## A target density for LaYH6O6 (P-6) and the biaxial strain in the (0001) plane that yields it

Which biaxial strain in the (0001) plane gives LaYH6O6 (P-6) a density of 4.00 g/cm³? A result within 0.01 g/cm³ counts as a hit. Runs are made with PET-OMat-S in UPET. Settings in between cannot be run. The allowed settings are -2.4, -1.2, 0, +1.2 and +2.4 %.

The first setting tried is 0 %. It yields 4.06 g/cm³. So far the result is too high. Since stretching a crystal usually lowers its density, we move to +2.4 %. The result is 3.95 g/cm³. A linear estimate from the last two runs points to about +1.3 %. We take the nearest setting, +1.2 %. The result is 4.00 g/cm³. The search ends here. At +1.2 % the value is 4.00 g/cm³, which meets the target of 4.00 g/cm³. It took three runs.